**How I picked one of the crystals that contain hydrogen for its effective electron mass**

To find which of 11 crystals that contain hydrogen reaches an effective electron mass of 1.552 mₑ (within 0.070 mₑ), I ran rVV10 in VASP 6.6.1 on one candidate after another. From earlier calculations I already had the band gap of each candidate:

```
candidate        structure  band gap (eV)
H7C11N              P2_1/c           2.04
SiH22C16Br6N2F2        P-1           2.02
H4CSN2                Pnma           3.13
CdH6C2              P2_1/c           3.44
MgH6C2              P2_1/c           3.37
H3C4S2NO               P-1           1.03
H15C14SO               P-1           0.61
SnH22C16Br6N2F2        P-1           1.72
H4C5                P2_1/c           2.89
SiH9C3Cl            P2_1/m           5.62
HgH6C2              P2_1/c           3.88
```

In earlier results for crystals that contain hydrogen, the ones with a larger band gap mostly had a smaller effective electron mass, which is what I used here. For SiH22C16Br6N2F2, my first candidate, the effective electron mass is 2.155 mₑ. Since the value is too high, the next choice is H4C5, whose band gap is larger at 2.89 eV. The result is 3.498 mₑ. That result for H4C5 goes against the trend, so the band gap alone doesn't decide it. I continued from this point. With the value too high, the next candidate is SiH9C3Cl, with a larger band gap (5.62 eV). It yields 0.533 mₑ. To bring the value up, HgH6C2 is chosen for its smaller band gap (3.88 eV). Result: 0.883 mₑ. That is too low. The next candidate has a smaller band gap. It is H4CSN2, at 3.13 eV, and it gives 1.522 mₑ. That matches 1.552 mₑ, so this is the crystal I was after, found in five runs.